# Search among crystals of four elements for a wanted elastic constant C44

This search went through 9 crystals of four elements to find one with an elastic constant C44 of 61.7 GPa, within 3.0 GPa, with the elastic constant C44 obtained for each candidate in turn from SevenNet-0 calculations in SevenNet 0.13.0.

For each candidate, the volume per atom was available from previous calculations. These values are listed here.

| candidate | structure | volume per atom (Å³) |
|---|---|---|
| Cs2SnPbF6 | P4/mmm | 22.855 |
| HfTaVC2 | R3m | 12.800 |
| TiTaPb2O6 | P4/mmm | 13.216 |
| Sm2NbVO8 | I-4 | 13.191 |
| B8AsP3N4 | R3m | 8.901 |
| HfTiNbN3 | P3m1 | 10.798 |
| AlAuTeSe | R3m | 28.431 |
| ScAlIn2O6 | P-6m2 | 12.283 |
| BaZrNi2Sb2 | R3m | 24.816 |

Previous results for crystals of four elements pointed to a lower elastic constant C44 in those with a larger volume per atom, and this served as the guide for the search.

The search began with Sm2NbVO8. Its elastic constant C44 was calculated as 36.3 GPa. The value fell short of the target, so the search turned to a crystal with a smaller volume per atom, B8AsP3N4 at 8.901 Å³. The result was 88.8 GPa. A linear estimate based on the last two results gave a volume per atom of about 11.115 Å³. HfTiNbN3, with 10.798 Å³, came nearest of the candidates left and gave 137.3 GPa. Against expectation from the rule of thumb, the value for HfTiNbN3 moved away from the target, so other factors besides volume per atom played a part. The search was continued. Since the value was too high, the next candidate had a larger volume per atom. This was HfTaVC2, with a volume per atom of 12.800 Å³, and it gave 62.1 GPa. This crystal met the requirement, and no further candidates were checked.